Which crystal should we pick? The candidates are 13 crystals that contain copper. The goal is an elastic constant C44 of 42.93 GPa, within 2.00 GPa. We compute the elastic constant C44 of each candidate separately, with PET-OMAD-S in UPET.

Earlier calculations give the volume per atom of each candidate. They are listed below.

```
candidate             volume per atom (Å³)
ZrCu2N2 (P-3m1)                       10.8
CuAuSn2 (P-3m1)                       20.3
KCu2BN2 (I4/mmm)                      11.6
InCuO2 (R-3m)                         13.7
LiCuS (half-Heusler)                  13.7
SrZn3Cu2 (P6/mmm)                     16.7
Al2CuAg (P-3m1)                       16.8
Cu2AgRu (P3m1)                        13.3
CuGeP2 (I-42d)                        18.3
TiZnCu2S4 (I-42m)                     18.3
CaCu2SiTe4 (I-42m)                    28.7
MgCuPdSn (F-43m)                      16.0
Cu6RhIr (P-6m2)                       12.0
```

We can use a trend seen in crystals that contain copper. Those with a larger volume per atom mostly have a lower elastic constant C44.

We start with LiCuS. The result is 53.14 GPa. Above the target, so the next candidate should have a larger volume per atom. MgCuPdSn, at 16.0 Å³, gives 60.75 GPa. MgCuPdSn did not behave as the rule of thumb predicts. Its result lies further from the target. So more than the volume per atom is at play. On to the next step. Since the value exceeds the target, the next candidate should have a larger volume per atom. This is CuGeP2, at 18.3 Å³, which yields 28.39 GPa. From a straight line through the last two results, we expect the target near a volume per atom of 17.3 Å³. Among those left, Al2CuAg is nearest, with 16.8 Å³. There we get 38.82 GPa. A linear estimate gives a volume per atom of about 16.2 Å³. We choose SrZn3Cu2, whose volume per atom of 16.7 Å³ is the closest remaining. The calculation gives 43.35 GPa. That is our crystal. In total we made five runs.